### Finding a target density among crystals that contain niobium

Which of 9 crystals that contain niobium has a density of 7.1 g/cm³, within 0.3 g/cm³? The density is calculated for one candidate at a time with optB86b-vdW in VASP. The mean atomic mass is available for all candidates before the search. The list follows.

| candidate | structure | mean atomic mass (u) |
|---|---|---|
| TaNbC2 | P4/mmm | 74.5 |
| NaNbO3 | R-3 | 32.8 |
| Nb2W3 | R-3m | 147.5 |
| NbWS4 | P-6m2 | 67.5 |
| NbWTe4 | P-6m2 | 131.2 |
| NbMoN2 | P-3m1 | 54.2 |
| TaNb | Cmmm | 136.9 |
| NbFeTe2Se2 | P-6m2 | 93.6 |
| NbWSe4 | P-6m2 | 98.8 |

The choice is guided by earlier results for crystals that contain niobium. In these, a higher mean atomic mass mostly comes with a higher density.

The first candidate is NaNbO3. Its density comes out at 4.2 g/cm³. The value falls short. Moving to a higher mean atomic mass, the next candidate is NbWS4 (67.5 u). It gives 6.0 g/cm³. A linear estimate from the last two results gives a mean atomic mass of about 88.7 u. The closest remaining candidate is NbFeTe2Se2, at 93.6 u. The result is 6.9 g/cm³. The crystal meets the target. No further candidates are needed.